One of 12 crystals that contain bromine is to be identified whose effective electron mass comes to 1.99 mₑ, within 0.03 mₑ. The candidates are calculated in turn with PBE in GPAW. The geometries on which these values rest were obtained by relaxation with PBEsol.

The band gap of each candidate is known from earlier calculations and is listed in the following table.

| candidate | band gap (eV) |
|---|---|
| Au4Br3Cl (Imm2) | 1.9 |
| Rb2Au2IBr5 (P1) | 0.3 |
| Rb2LiRhBr6 (P-3m1) | 1.4 |
| Rb2PdBr4 (P4/mmm) | 1.3 |
| Ag5Br2Cl3 (Immm) | 0.8 |
| LaYBr3Cl3 (P-6) | 3.5 |
| LiCuBr2 (Pmn2_1) | 1.5 |
| ZnSnBr6 (R-3) | 0.8 |
| Au4BrCl3 (Imm2) | 1.9 |
| Ag2SeBr6 (Fm-3m) | 0.9 |
| Sb3Se4Br (C2/m) | 0.7 |
| ZrZnBr6 (R-3) | 1.8 |

Earlier results for crystals that contain bromine show that those with a larger band gap mostly have a larger effective electron mass. This guides the choice of the next candidate.

1. Ag2SeBr6 is calculated first and gives 0.25 mₑ.
2. Being below the target, the result points to a crystal with a larger band gap. For LaYBr3Cl3, with 3.5 eV, the calculation gives 2.01 mₑ.

Since this crystal matches the target of 1.99 mₑ, the search concludes with it.